The aim is to find the number of layers at which the band gap of CdCl2 (R-3m) reaches 3.9 eV, within 0.1 eV. This is determined by calculations with LDA in GPAW. The atomic positions and cell parameters were fixed at the result of a preceding relaxation with r2SCAN+D3(BJ). The set of admissible settings is restricted to 1, 2, 3 and 5 layers.

Starting at 2 layers, the value obtained is 3.6 eV. Being below the target, this result calls for a second run to show the direction of change. At 1 layer, the value is 3.9 eV. This value agrees with the target of 3.9 eV within the tolerance, so no further run is required.